Aim of this series: the share of Si replaced by Sn giving Si (P6_3/mmc) a maximum zone-centre vibration frequency of 326.91 cm⁻¹ within 5.00 cm⁻¹, found from runs with PET-MAD-S 1.6 in UPET. Only the settings 0, 12.5, 50, 75 and 100 % were available for runs.

Started at 0 %. Result: 508.88 cm⁻¹. The first run had used a setting at one end of the range, and its result was too high. Only settings on one side were left, so 50 % came next. It gave 339.91 cm⁻¹.

Since the last step had not gone far enough, the next run went further, to 75 %, and gave 326.37 cm⁻¹. The result lay within the tolerance, so the search stopped there. By interpolation between the runs, the setting for exactly 326.91 cm⁻¹ was about 74.0 %.